Calculations with PBEsol in the unnamed plane-wave code were used to determine at which pressure the mean nearest-neighbour distance of Ga2Pt (antifluorite) came to 2.552 Å, within 0.002 Å. The calculations were restricted to the settings 0, 2, 4 and 6 GPa, and no other values were accessible.

The first run, at 0 GPa, gave 2.564 Å. The value so far was too high. Since pressure usually brings the atoms closer together, the next run used 2 GPa, which gave 2.552 Å. The result lay within the tolerance of the target, so the search for 2.552 Å was complete after two runs.